This search covers 11 films with (100) faces and looks for an ionisation energy of 4.04 eV within 0.08 eV, using PBEsol as implemented in SIESTA 5.4.2 for one candidate after another. The crystal structures were relaxed beforehand with r2SCAN, not with the method used for these values.

Before starting, it helps to have the band gap of each candidate at hand. These values come from earlier calculations:

| candidate | crystal structure | film | band gap (eV) |
|---|---|---|---|
| BaZrS3(100) | Pnma | 7.1 Å | 1.55 |
| YOF(100) | P4/nmm | 9.5 Å | 4.20 |
| Sc2O3(100) | C2/m | 11.3 Å | 3.68 |
| Pb2SeS(100) | P4/nmm | 8.6 Å | 1.10 |
| Ca3H2I4(100) | I4/mmm | 17.9 Å | 2.64 |
| Cu2GeS3(100) | Imm2 | 3.7 Å | 1.06 |
| Mg5ZnO6(100) | C2/m | 12.7 Å | 3.46 |
| Mg4ZnO5(100) | C2/m | 12.9 Å | 0.24 |
| Li2GePbS4(100) | I-42m | 6.5 Å | 1.91 |
| La2BiN(100) | P4/nmm | 9.5 Å | 0.53 |
| AlGa2N3(100) | Cmc2_1 | 4.7 Å | 1.49 |

Earlier results tell us that for films with (100) faces, the ionisation energy is mostly higher when the band gap is larger. That guides the choice here.

The first candidate is Li2GePbS4(100). Its ionisation energy comes out as 6.15 eV. Above target, so we go to Mg4ZnO5(100), whose band gap is smaller at 0.24 eV. Result: 4.04 eV. That is close enough to 4.04 eV, and this crystal is the one we were after.